Screening crystals that contain zinc by minimum direct gap

Find one of 12 crystals that contain zinc whose minimum direct gap is 3.326 eV, within 0.090 eV. You compute the candidates one after another using revPBE in FLEUR MaX-R8.1. The structures come from an earlier relaxation with PBE, not with the method used here.

The mean atomic mass is known for all candidates and appears in the following table.

```
candidate    structure  mean atomic mass (u)
Mg3ZnO4           Cmmm                  25.3
Zn2CdHgS4         P3m1                  71.5
CaZnO2           P-6m2                  34.4
ZnIn2O4         spinel                  51.3
Mg6ZnCdO8       P4/mmm                  28.2
MgZn3O4             Cm                  35.6
Mg3ZnO4         P4/mmm                  25.3
ZnS        zinc blende                  48.7
MgZnSe2         P6_3mc                  61.9
Mg6ZnCdO8         C2/m                  28.2
ZnF2            rutile                  34.5
ZnPbSeS           P3m1                  95.9
```

For crystals that contain zinc, previous calculations show that mean atomic mass and minimum direct gap mostly move in opposite directions. A higher mean atomic mass thus points to a smaller minimum direct gap, and we choose accordingly.

1. The first candidate is ZnPbSeS, and its minimum direct gap comes out as 1.799 eV.
2. Since the value falls short of the target, MgZnSe2 comes next, with a lower mean atomic mass of 61.9 u. It gives 1.683 eV.
3. The rule of thumb fails for MgZnSe2, whose result lies further from the target. Other factors besides the mean atomic mass matter, and the search continues. Since the value falls short of the target, Mg3ZnO4 (Cmmm) comes next, with a lower mean atomic mass of 25.3 u. It gives 3.300 eV.

Mg3ZnO4 (Cmmm) yields 3.300 eV and meets the target. This takes three runs in total.